Finding the right Debye temperature among crystals of space group P1

We looked among 13 crystals of space group P1 for one whose Debye temperature came to 220.4 K, within 10.0 K, calculating one candidate after another with MACE-MPA-0+D3(BJ) in MACE 0.3.16. Previous calculations supplied the starting point, namely the mean nearest-neighbour distance of each candidate, listed here.

```
candidate     mean nearest-neighbour distance (Å)
AlGa2In3N6                                  1.975
Zn2Ag4Si2S7O                                2.153
AlGa5Sb2As4                                 2.489
In2CdSe3S                                   2.557
AlGa5In2O12                                 1.894
TiSi2GeN4O2                                 1.705
GaInP6O18                                   1.562
YScSiGeO7                                   1.774
ZrSi3Ge2O12                                 1.675
Al4In2WO12                                  1.899
Ge2SnS4O2                                   2.004
Cs2BiSbO4                                   2.284
Cd5Hg3Te6SeS                                2.717
```

The choice of candidates drew on a pattern seen earlier in crystals of space group P1: where the mean nearest-neighbour distance was larger, the Debye temperature was mostly lower.

First came ZrSi3Ge2O12, and its Debye temperature turned out to be 360.8 K. With the result too high, the next pick was Ge2SnS4O2, whose mean nearest-neighbour distance was larger at 2.004 Å. It gave 240.5 K. That was too high, so the next candidate had a larger mean nearest-neighbour distance: Zn2Ag4Si2S7O, with 2.153 Å. It gave 224.7 K. This settled it: Zn2Ag4Si2S7O reached 224.7 K, meeting the target of 220.4 K after three runs.